The pressure is sought at which the longitudinal speed of sound of ZrC (rock salt) reaches 8.32 km/s, within 0.03 km/s. This is answered by calculations with PBEsol in VASP 6.6.1. The runs are limited to 0, 4, 8, 12 and 16 GPa.

At 4 GPa, a first value of 8.46 km/s is obtained. The value is too high. Which way to go cannot be told from one run. A second run at 8 GPa gives 8.59 km/s.

By a linear estimate, about -0.3 GPa is needed. This is rounded to 0 GPa. There, 8.31 km/s is obtained. With this, the tolerance is met after three runs. No further runs are made.